## Screening crystals of three elements for a chosen minimum optical phonon frequency

The task is to find, among 13 crystals of three elements, a crystal with a minimum optical phonon frequency of 117 cm⁻¹, give or take 5 cm⁻¹. We compute the candidates one by one with PBE+D3 in VASP 6.6.1.

The table lists the volume per atom of each candidate from earlier calculations.

```
candidate     structure  volume per atom (Å³)
B2PN                 Cm                  9.67
Mg3ZnS4            Cmmm                 17.19
Zn2CuAu         Heusler                 14.27
Al3InAs4          P-43m                 24.40
LiSbSe2            R-3m                 22.77
CaAuBi     half-Heusler                 27.13
K2BrCl           P4/mmm                 35.10
Al3SbAs2          I-4m2                 25.21
Cd2TeSe            P3m1                 31.65
LiSbS2             R-3m                 20.03
GaInS2           P6_3mc                 24.25
Al2PN              P3m1                 14.98
CuAgO              Cmme                 15.54
```

For crystals of three elements, those with a larger volume per atom mostly have a lower minimum optical phonon frequency. We use this to choose the next candidate. The search begins with GaInS2. The result is 18 cm⁻¹. Too low. Next is Zn2CuAu, whose volume per atom is smaller, at 14.27 Å³. The result is 105 cm⁻¹. Below target. B2PN has a smaller volume per atom, 9.67 Å³, and gives 281 cm⁻¹. The search ends without a match. The results so far and the search rule point to a volume per atom between 9.67 Å³ and 14.27 Å³. No untried candidate lies in that range. The closest result was for Zn2CuAu, at 105 cm⁻¹.